Finding the biaxial strain in the (0001) plane at which Sb2S3 (R-3m) reaches a set volume per atom

Target: a volume per atom of 24.770 Å³, within 0.030 Å³, for Sb2S3 (R-3m). Setting varied: biaxial strain in the (0001) plane. Method: r2SCAN+D4 in VASP 6.6.1. Calculations are available only at -0.75, 0, +0.75 and +1.5 %.

At +0.75 %, the first run yields 24.591 Å³.

So far the result is too low. Because stretching a crystal usually gives it more volume, the search moves to +1.5 %. The result there is 24.769 Å³. The value falls within the tolerance, and no further runs are needed.